The aim is to find the biaxial strain in the (11-20) plane at which Ga5Sb2As3 (R3m) has a volume per atom of 27.717 Å³, to within 0.070 Å³. Each run uses PET-OMat-S in UPET. Runs can be performed at 0, +1.2, +2.4 and +3.6 % and at no other settings.

The first run, at 0 %, gives 26.274 Å³. The current result is too low, and stretching a crystal usually gives it more volume. This points to +1.2 % as the next setting. The run there gives 26.748 Å³. By a linear estimate from the two most recent runs, the target lies at about +3.7 %. At +3.6 %, the nearest available setting, the result is 27.741 Å³. The target is reached at +3.6 %, which gives 27.741 Å³.